## Adjustment of biaxial strain in the (0001) plane to reach a set volume per atom for CdHgSeS (R3m)

The aim was to find the biaxial strain in the (0001) plane at which the volume per atom of CdHgSeS (R3m) reached 26.69 Å³, within 0.06 Å³. This was determined by calculations with PBEsol in VASP. The available settings were limited to -3, -2, -1 and 0 %, and no runs were made at other values.

A first calculation at 0 % yielded 26.85 Å³. The value so far was too high. Since stretching a crystal usually gives it more volume, the next run used -2 %, which gave 26.26 Å³.

A linear estimate from the last two runs gave about -0.5 %, and the calculation was therefore made at -1 %, the nearest setting, yielding 26.55 Å³. The search ended without a matching setting. Between -1 % and 0 %, which were adjacent, the results bracketed 26.69 Å³ without either lying within the tolerance. The nearest value, 26.55 Å³, belonged to -1 %. A straight line through both results crossed 26.69 Å³ near -0.5 %.